### Searching crystals that contain phosphorus for a target minimum direct gap

I look among 12 crystals that contain phosphorus for one with a minimum direct gap of 1.54 eV within 0.06 eV, calculating each candidate in turn with HSE06 in VASP 6.6.1. Before these calculations, the structures were relaxed with r2SCAN.

Below, the candidates are listed with their known mean atomic mass.

```
candidate     structure  mean atomic mass (u)
Rb6SbPTe8          Amm2                 105.4
AlTlAsP            P3m1                  84.3
B7P2N5            I-4m2                  14.8
VPO5               C2/c                  23.1
Al4As2PN            I-4                  37.8
InB2As2P           P3m1                  52.9
Al4AsP3            Amm2                  34.5
CsBe4P3          P4/mmm                  32.7
GaP            wurtzite                  50.3
MgGeP2            I-42d                  39.7
Zn2Sn2SbAsP2         P1                  78.4
Al4As3P             R3m                  45.5
```

Among crystals that contain phosphorus, those with a higher mean atomic mass have mostly shown a smaller minimum direct gap in earlier results. I relied on this when selecting candidates. For B7P2N5, the first candidate, I get 2.01 eV. That is too high, so I take a crystal with a higher mean atomic mass next: CsBe4P3, with 32.7 u. It gives 1.57 eV. It matches the target of 1.54 eV, so the search ends with this crystal.